I search 11 crystals of space group C2/m for a longitudinal speed of sound of 3.615 km/s, allowing 0.100 km/s. One candidate at a time, I compute the longitudinal speed of sound with LDA in CP2K.

Known in advance is the mean atomic mass of each candidate, as follows.

```
candidate,mean atomic mass (u)
GeSn2Te4,117.21
Si3Ge,39.22
Ge7TeSe6,79.27
GeSn2Se4,89.42
Pb7TeSe6,146.56
Ca6Ge2SO,43.38
Ge3SnTe4,105.88
Sn7TeSe6,102.31
Al3Cu,36.12
ScInCu2O4,43.86
Ti2SiGe,49.11
```

Among crystals of space group C2/m, a higher mean atomic mass has mostly gone with a lower longitudinal speed of sound in earlier results, and this guides my choice.

I begin with Ca6Ge2SO and get a longitudinal speed of sound of 5.233 km/s. Too high. I move to a higher mean atomic mass and choose GeSn2Se4 (89.42 u), which gives 3.551 km/s. This is the crystal I was looking for, found after two runs.